The aim is to find the strain along [0001] under uniaxial stress that brings the mean nearest-neighbour distance of Cd4Te2SeS (P3m1) to 2.6479 Å within 0.0007 Å, using PBEsol calculations performed in GPAW. The available runs are restricted to the settings -2, -1, 0, +1 and +2 %.

Starting at 0 %, the calculation returns 2.6517 Å. It is known that stretching a crystal usually moves its atoms apart. With the present value too high, the appropriate next setting is -2 %, and it gives 2.6453 Å. A straight line through the last two runs reaches the target at about -1.2 %. The nearest available setting is -1 %, which gives 2.6482 Å. With this result the target of 2.6479 Å is met within the tolerance, and the search ends.

A record of all runs, in the sequence performed, is given in the table below.

```json
[
  {"strain (%)": 0, "mean nearest-neighbour distance (Å)": 2.6517},
  {"strain (%)": -2, "mean nearest-neighbour distance (Å)": 2.6453},
  {"strain (%)": -1, "mean nearest-neighbour distance (Å)": 2.6482}
]
```